Selecting from crystals of space group Imm2 that contain tin by maximum zone-centre phonon frequency without LO shift

Goal: a maximum zone-centre phonon frequency without LO shift of 407.38 cm⁻¹ (tolerance 20.00 cm⁻¹) among 8 crystals of space group Imm2 that contain tin. Method: LDA in CP2K 2026.2, one candidate per run.

I list the candidates with their mean atomic mass, which was available before the search.

```
candidate,mean atomic mass (u)
Si3Ge5Sn2,68
Si2Ge3Sn,65
GeSn2C2,67
Si3GeSn2,66
SnPb2SeS2,113
Si2Sn,58
Si5Sn,43
Si2Ge2SnC,55
```

For crystals of space group Imm2 that contain tin, earlier results show that a higher mean atomic mass mostly goes with a lower maximum zone-centre phonon frequency without LO shift, and I choose the next candidate on that basis.

I began with Si3GeSn2, whose maximum zone-centre phonon frequency without LO shift I calculated as 443.80 cm⁻¹. The result is above the target. Next came Si3Ge5Sn2, with a higher mean atomic mass of 68 u, which gave 400.15 cm⁻¹. This crystal is the one I was looking for.